### Lattice parameter c of TiPt8 (I4/mmm) as a function of share of Pt replaced by Ni

At which share of Pt replaced by Ni does the lattice parameter c of TiPt8 (I4/mmm) come to 3.8960 Å, within a tolerance of 0.0020 Å? This is established through calculations with EAM using LAMMPS 22 Jul 2025. For this purpose, computations are limited to the values 0, 4.17, 6.25 and 12.5 %.

The search begins at 4.17 %, where the result is 3.9227 Å. The result lies above the target. Since one run alone does not show which way to go, a further calculation follows at 0 %. It yields 3.9360 Å. Drawing a straight line through the two most recent runs gives an estimate of about 12.5 %. Of the available settings, 12.5 % lies nearest, and the run there gives 3.8962 Å. The value falls within the accepted tolerance, which brings the search to an end after three runs.